The target was a minimum direct gap of 0.43 eV, within 0.07 eV, among 8 crystals that contain potassium. Each candidate was calculated separately with optB88-vdW in SIESTA 5.4.2. The crystal structures had been relaxed beforehand with r2SCAN. The table below gave the known mean atomic mass of each candidate.

| candidate | structure | mean atomic mass (u) |
|---|---|---|
| K2PdCl4 | P4/mmm | 46.63 |
| KLaSn2O6 | I-42m | 51.14 |
| K2NiCl4 | P4/mmm | 39.81 |
| CsKScAgCl6 | F-43m | 53.75 |
| K2PtCl4 | P4/mmm | 59.30 |
| CsKAgSbCl6 | F-43m | 61.43 |
| KLaSn2O6 | P4/mmm | 51.14 |
| CsKLaAgCl6 | F-43m | 63.15 |

The choice of candidates followed earlier results for crystals that contain potassium, in which a higher mean atomic mass mostly came with a larger minimum direct gap. The first candidate was CsKAgSbCl6, with a minimum direct gap of 2.40 eV. A result that high called for a lower mean atomic mass. The next candidate, K2PdCl4, with a mean atomic mass of 46.63 u, gave 1.49 eV. The result exceeded the target, and K2NiCl4, whose mean atomic mass was 39.81 u, was chosen for its lower mean atomic mass. It gave 0.42 eV. This crystal met the tolerance, and the search stopped after three runs.